HfTiO4 (Pmc2_1): the biaxial strain in the (100) plane required for a specified volume per atom

We searched for the biaxial strain in the (100) plane that brought the volume per atom of HfTiO4 (Pmc2_1) to 17.77 Å³, within 0.05 Å³, using PET-OMAD-S calculations performed with UPET 0.3.1. The grid of settings comprised -1.5, -0.75, 0, +0.75 and +1.5 % only.

A first calculation was made at +1.5 % and gave 18.71 Å³. Because stretching a crystal usually gives it more volume, and the result up to that point was too high, 0 % was chosen next. It gave 18.28 Å³.

According to a linear estimate based on the last two runs, the target lay at about -1.78 %. The next run was therefore made at -1.5 %, giving 17.80 Å³. With this result inside the tolerance, the search ended.